One of 12 films with (11-20) faces with an ionisation energy of 5.306 eV, within a tolerance of 0.020 eV, is sought. The candidates are calculated in turn with PBE, using PySCF. Values of the band gap are available from earlier calculations for all candidates and are summarised in the following table.

```
candidate	crystal structure	film	band gap (eV)
In2AsP(11-20)	P3m1	10.7 Å	0.960
Pb3Te2Se(11-20)	P-3m1	9.1 Å	0.921
AlInBiSb(11-20)	R3m	4.6 Å	1.043
AlIn2Sb2As(11-20)	P3m1	6.7 Å	0.386
BiSb(11-20)	R3m	6.7 Å	0.227
Pb2SeS(11-20)	R-3m	4.3 Å	1.645
Al5Ga3B2N10(11-20)	–	8 Å, B at the surface	2.129
AlGaSbAs(11-20)	P3m1	6.3 Å	0.450
Ge2Sn3C(11-20)	P3m1	4.1 Å	0.401
In4SbAsP2(11-20)	–	9 Å, As at the surface	0.843
Pb2TeSe(11-20)	R-3m	4.5 Å	1.349
In2SbAs(11-20)	R3m	6.8 Å	0.389
```

For films with (11-20) faces, a larger band gap has mostly been found to go with a higher ionisation energy in earlier results, and the choice of the next candidate is guided accordingly.

As the first candidate, AlInBiSb(11-20) is taken. Its ionisation energy comes out as 4.727 eV.

To raise the result, a crystal with a larger band gap is required, and Al5Ga3B2N10(11-20), with 2.129 eV, is selected. It gives 5.302 eV.

The target of 5.306 eV is met within the tolerance, and the search among the crystals ends here.